We want the biaxial strain in the (0001) plane at which the minimum direct gap of SiGe (P3m1) reaches 0.7 eV, within 0.1 eV, and we find it with HSE06 calculations in the unnamed code. Here the calculations cover 0, +1.5, +3 and +4.5 % and no other settings.

Our first try is at 0 %, and it comes out at 1.4 eV.

Starting at an end of the range, we get a value that is too high. That leaves one direction to search in. +3 % comes next and gives 0.7 eV.

We are within the tolerance now, so we can stop. In total it takes two runs.